Here we have 11 crystals that contain lithium. We want one whose formation energy is -0.5842 eV/atom, give or take 0.1000 eV/atom. The runs use PBEsol in SIESTA 5.4.2, one candidate at a time. The mean nearest-neighbour distance of every candidate is known from earlier calculations. Here they are.

| candidate | mean nearest-neighbour distance (Å) |
|---|---|
| KLiNb2O6 (R3) | 1.9982 |
| Li2AlRu (F-43m) | 2.5827 |
| NaLi2CuS2 (P-6m2) | 2.5704 |
| RbLi2Sb (Heusler) | 3.1846 |
| Li6SbAsO8 (P2) | 1.9607 |
| Li2CoCuO4 (I-4m2) | 1.9403 |
| LiHS (Pmc2_1) | 1.7527 |
| LiLuO2 (I4_1/amd) | 2.1907 |
| Li2Fe2AsP (P4mm) | 2.3621 |
| CsLi2Sb (Heusler) | 3.2890 |
| Li3Ag (Fm-3m) | 2.7362 |

The mean nearest-neighbour distance helps us here. In earlier results for crystals that contain lithium, crystals with a larger mean nearest-neighbour distance mostly also had a higher formation energy. Our first choice is KLiNb2O6. The calculated formation energy is -2.6351 eV/atom. This is too low. So we pick a crystal with a larger mean nearest-neighbour distance: RbLi2Sb, with 3.1846 Å. It gives -0.5022 eV/atom. It is within the tolerance, so the search ends with this crystal.